For TaVN2 (Pmm2), which share of N replaced by C brings the density to 11.102 g/cm³, within 0.030 g/cm³? Each trial is an r2SCAN calculation in the unnamed code. The available settings are 0, 25, 50 and 75 %. There are no runs at any other setting.

The first calculation, at 25 %, yields 10.879 g/cm³.

That is too low, and one run does not tell us which way to go. So a second run at 0 %: it gives 11.102 g/cm³.

That is close enough to 11.102 g/cm³, within the tolerance, so the search ends after two runs.